At which strain along [001] under uniaxial stress does the electronic permittivity of Hf2GeN4 (I-42d) reach 6.921, within 0.007? Calculations with r2SCAN in the unnamed code answer this. A run can be set up at -2.4, -1.2, 0, +1.2 and +2.4 %, but not at any other setting.

The search starts at -2.4 %. The result is 6.933. The first run used a setting at one end of the range, and its result was too high. Only settings on one side of it remain. The next run uses 0 % and gives 6.867.

The results at -2.4 % and 0 % bracket the target. The next run is at -1.2 %, in between, and gives 6.898. The target of 6.921 lies between the results for -2.4 % and -1.2 %, which are neighbouring settings. Neither result is within the tolerance. The closer one is -2.4 %, with 6.933. A straight line between the two results reaches the target at about -2.0 %.